Tuning the lattice parameter a of GaAs (zinc blende) through the share of As replaced by Sb

To find the share of As replaced by Sb at which GaAs (zinc blende) attains a lattice parameter a of 6.226 Å, within 0.020 Å, we performed a series of PBE calculations with VASP 6.6.1. Since runs are possible only at 0, 25, 50, 75 and 100 %, the answer is restricted to these values.

Starting at 0 %, we obtain 5.749 Å. With the first run at the edge of the range giving too low a value, the search could continue in one direction only, and the run at 50 % then gave 5.986 Å. Although the change went the right way, it was too small, and the next calculation was therefore made further on, at 75 %. It yields 6.102 Å. The direction of the last step was correct, but its size was insufficient. A run further along, at 100 %, gives 6.215 Å. This is close enough to the target of 6.226 Å to fall within the tolerance, which ended the search.